Adjustment of strain along [010] under uniaxial stress to set the mean nearest-neighbour distance of W5Mo2 (Fmmm)

At which strain along [010] under uniaxial stress does the mean nearest-neighbour distance of W5Mo2 (Fmmm) come to 2.728 Å, within 0.001 Å? Runs with MACE-MPA-0 in MACE 0.3.16 were made to find out. The set of settings was fixed in advance at 0, +1.2, +2.4 and +3.6 %, so runs could be made at these values only.

The run at 0 % came first and gave 2.739 Å.

After the first run at an extreme setting gave a value that was too high, the search was limited to settings on one side. The result for +1.2 % was 2.729 Å. With 2.729 Å at +1.2 %, the target was reached. In all, two runs were made.